The aim is to find, among 12 crystals of space group Pmn2_1 that contain sulfur, a crystal whose formation energy is -0.5912 eV/atom within 0.0900 eV/atom. We use SevenNet-l3i5 in SevenNet 0.13.0 and calculate one candidate at a time. Earlier calculations give the volume per atom for every candidate, as listed here.

```
candidate     volume per atom (Å³)
Zr2SO3                        12.3
Li2ZnSiS4                     19.8
HgSO4                         13.7
Zn2SeS                        22.0
ZnCu2SiS4                     18.3
CuSO4                         12.7
CdSO4                         13.1
GaAgHg2S4                     24.6
Ca2Zr2SO5                     14.9
ZnCu2GeSe2S2                  20.8
Mg2GaAgS4                     22.6
MnCdS2                        24.1
```

Earlier work on crystals of space group Pmn2_1 that contain sulfur shows that their formation energies mostly grow with their volumes per atom, so the volume per atom of a candidate is a fair guide to its formation energy.

Our first choice is Mg2GaAgS4, with a result of -0.9682 eV/atom. Too low, so we pick a larger volume per atom. For GaAgHg2S4, with 24.6 Å³, we get -0.3304 eV/atom. Linear estimation from the last two results points to a volume per atom of about 23.8 Å³. Next is MnCdS2, closest at 24.1 Å³, giving -0.6004 eV/atom. This crystal is the one we were looking for.